This section determines the volume per atom at which the pressure of Cd (Pm-3m) reaches 0.6 GPa, within 0.2 GPa. The question is answered by calculations with BLYP in the unnamed plane-wave code. Only the settings 27.068, 28.298, 29.529, 30.759, 33.22 and 34.45 Å³ are accessible to calculation.

The search begins at 33.22 Å³, where the result is -0.9 GPa.

It is known that a smaller volume means a higher pressure. As the value at this stage is too low, the search proceeds to 30.759 Å³, which gives 0.0 GPa.

A linear estimate based on the last two results places the target near 29.1 Å³. The run is therefore made at 29.529 Å³, the closest available setting, and yields 0.7 GPa.

The result is therefore close enough to the target of 0.6 GPa, and the search ends after three runs.